At which biaxial strain in the (001) plane does the in-plane stress of Si3GeC2 (Cm) come to -3.67 GPa, within 0.40 GPa? This is determined below with PBEsol in VASP 6.6.1. The settings considered here are restricted to -1.5, -0.75, +0.75 and +1.5 %.

At -0.75 %, a value of -1.94 GPa is obtained.

It is known that more stretching needs more tensile stress. With the current value too high, the calculation was therefore repeated at -1.5 %, which yielded -3.65 GPa.

The result is therefore sufficiently close to the target of -3.67 GPa, and no further runs were needed.